We want to find the biaxial strain in the (0001) plane at which WS2 (R3m) has a minimum direct gap of 1.574 eV, give or take 0.030 eV. To find it, we run HLE16 calculations in VASP 6.6.1. For the geometry, we relied on structures that had already been relaxed with rev-vdW-DF2. The available settings are limited to -2.4, -1.2, 0, +1.2 and +2.4 %.

The first calculation is done at 0 %. It comes out at 1.703 eV.

Since the value is too high and one run shows no direction, we add a run at +1.2 %. It comes out at 1.569 eV.

The result falls within the tolerance, so the search is finished after two runs.

To hit 1.574 eV exactly, interpolation between the runs suggests a setting of about +1.16 %.